Among 8 crystals that contain zinc, one is sought whose band gap equals 1.81 eV within 0.09 eV. The candidates are calculated one after the other with mBJ in VASP. The crystal structures had been relaxed with HSE06 before these calculations.

For each candidate, the already known mean atomic mass is listed below.

| candidate | structure | mean atomic mass (u) |
|---|---|---|
| ZnSiAs2 | I-42d | 60.8 |
| MgZn3C4N8 | R-3m | 23.8 |
| BaZnO2 | Cmcm | 58.7 |
| ZnBeGeSnP4 | Ama2 | 48.7 |
| ZnO | wurtzite | 40.7 |
| Mg3ZnSe4 | P-43m | 56.8 |
| ZnSiO3 | R3c | 28.3 |
| Mg3ZnC4N8 | R-3m | 18.6 |

The choice is guided by earlier results for crystals that contain zinc: where the mean atomic mass is higher, the band gap mostly takes a smaller value. The search begins with Mg3ZnSe4. Its band gap is calculated to be 3.55 eV. The result lies above the target. The next choice is therefore ZnSiAs2, whose mean atomic mass of 60.8 u is higher. Its result is 1.81 eV. The result matches the target of 1.81 eV within the tolerance, so this crystal is the one looked for, found after two runs.